## Searching crystals that contain zirconium for a wanted Debye temperature

In this part we want to find which of 15 crystals that contain zirconium has a Debye temperature of 299.06 K, within 10.00 K. The Debye temperature is calculated for one candidate at a time with PET-OMat-S in UPET. We already have the mean atomic mass for all candidates. It is given in the following table.

| candidate | mean atomic mass (u) |
|---|---|
| Zr3CN2 (P2_1/m) | 52.3 |
| Zr5C2N3 (C2/m) | 52.2 |
| Zr2TaN3 (P-3m1) | 67.6 |
| ZrV2MoSi4 (Pmm2) | 50.2 |
| Zr4Pt7Ge6 (Im-3m) | 127.4 |
| ZrHf3CN3 (R3m) | 85.1 |
| Zr3Hf3C2N4 (Pm) | 74.1 |
| ZrHfN2 (R3m) | 74.4 |
| ZrHfCN (P4/mmm) | 73.9 |
| ZrTi3Co4Sb4 (P-43m) | 79.8 |
| ZrPtGe (half-Heusler) | 119.6 |
| Zr3VN4 (Cmmm) | 47.6 |
| ZrHfNbN3 (I4mm) | 67.4 |
| Zr3Ge3N8 (R3) | 43.1 |
| ZrTiSi2 (Pmn2_1) | 48.8 |

Earlier results for crystals that contain zirconium show that those with a higher mean atomic mass mostly have a lower Debye temperature. We used this to guide which candidate to try.

1. First we calculated ZrTiSi2: 547.75 K.
2. This is higher than we want, so we went to ZrHf3CN3, whose mean atomic mass of 85.1 u is higher. We get 509.50 K.
3. The value is above the target, so we picked Zr4Pt7Ge6, which has a higher mean atomic mass (127.4 u). Its result is 183.43 K.
4. A straight line through the last two results puts the target at a mean atomic mass of about 112.4 u. Of the candidates left, ZrPtGe comes nearest (119.6 u), and it gives 294.36 K.

That is close enough, so this is the one.